Among 13 crystals of space group P-4m2 that contain arsenic, we look for a band gap of 1.82 eV, within 0.07 eV. One candidate at a time, HSE06 calculations in VASP give the band gap. The crystal structures used here are relaxed beforehand with r2SCAN.

The table lists the mean atomic mass of each candidate, which is already known.

```
candidate      mean atomic mass (u)
AlGaIn2Sb2As2                    90
CdSnAs2                          95
Ga3AgAs2Te2                      90
Sc3AgAs2Te2                      81
Ga2BiAs                         106
AlSbAs2                          75
AgBi3As2Te2                     142
In2BiAs                         128
AlInSbAs                         85
GaAlAs2                          62
B2AsN                            28
In3AgAs2Te2                     107
Al3AsP2                          36
```

For crystals of space group P-4m2 that contain arsenic, earlier results link a higher mean atomic mass to a smaller band gap in most cases, and we pick candidates accordingly.

First comes AgBi3As2Te2, with a result of 0.00 eV. The result is too low. Next comes GaAlAs2, whose mean atomic mass is lower at 62 u, and it yields 1.86 eV. This is the crystal we look for, and no further candidates are needed.